Working out the share of Sr replaced by Ba needed for a given band gap in SrS (rock salt)

The question was at which share of Sr replaced by Ba the band gap of SrS (rock salt) would reach 2.57 eV, within 0.02 eV, and we answered it with r2SCAN calculations in GPAW. Only the settings 0, 25, 75 and 100 % are admissible for the calculations.

Our first try was at 75 %, which came out at 2.60 eV. The value so far was too high. One point could not tell us the direction, so a second run at 0 % was needed, and it gave 2.95 eV. That was the wrong way. The next run was at 100 %, on the opposite side, and came out at 2.52 eV. In the end no setting worked. The target of 2.57 eV lay between the results for 75 % and 100 %, which were neighbours, but neither result fell within the tolerance. The closer one was 75 %, with 2.60 eV. A straight line between the two results reached the target at about 84 %.

The table below lists every run described above, in the order they were made.

| share replaced (%) | band gap (eV) |
|---|---|
| 75 | 2.60 |
| 0 | 2.95 |
| 100 | 2.52 |